Screening films that contain tantalum for a target surface energy

Objective: one of 9 films that contain tantalum with a surface energy of 2.831 J/m², to within 0.070 J/m². Method: SevenNet-0 in SevenNet 0.13.0, one candidate per run. From earlier calculations, the candidates have the following mean nearest-neighbour distances:

```
candidate      crystal structure    film  mean nearest-neighbour distance (Å)
HfTaCN(11-20)                R3m   6.3 Å                                 2.10
TiTaW2(010)                 Cmm2   6.8 Å                                 2.68
TaCo3(111)            Cu3Au type   6.2 Å                                 2.52
TaCu(10-10)                 R-3m   6.4 Å                                 2.64
TaMo(100)                   Cmmm   9.6 Å                                 2.70
TaGaO4(010)               Pmc2_1  15.0 Å                                 1.95
YTaO4(100)                  P2_1  15.5 Å                                 2.03
ScTaMnCo(110)               P4mm   6.5 Å                                 2.57
TiTaCN(11-20)                R3m   4.6 Å                                 2.10
```

Earlier results for films that contain tantalum show that a larger mean nearest-neighbour distance mostly accompanies a higher surface energy. This trend guides the choice of candidates. Starting with HfTaCN(11-20), the surface energy is 2.162 J/m². The result is too low. Next is a crystal with a larger mean nearest-neighbour distance: ScTaMnCo(110), with 2.57 Å. It gives 1.802 J/m². ScTaMnCo(110) departs from the assumed trend, so factors other than mean nearest-neighbour distance also contribute. The search continues. A larger mean nearest-neighbour distance should raise the result. Candidate TaMo(100) (2.70 Å) gives 2.784 J/m². The crystal therefore matches the target of 2.831 J/m² within tolerance, after three runs.